My target is a mean nearest-neighbour distance of 2.1270 Å for Mo2N (R-3m), with a tolerance of 0.0006 Å. I vary the strain along [0001] under uniaxial stress and calculate each setting with PBEsol in Quantum ESPRESSO. I have set up calculations at -0.75, 0, +0.75 and +1.5 % only. Settings between these values are not possible.

At 0 % I get 2.1258 Å. The value so far was too low. Since stretching a crystal usually moves its atoms apart, I moved to +1.5 %, on the side this points to, and obtained 2.1317 Å. Between 0 % and +1.5 % the value must pass the target, so I calculated at +0.75 % next and got 2.1287 Å. No setting meets the tolerance. The target of 2.1270 Å lies between the results for 0 % and +0.75 %, which are neighbours among the available settings, but neither result is close enough. The closer of the two is 0 %, at 2.1258 Å. A straight line between the two results reaches the target at about +0.31 %.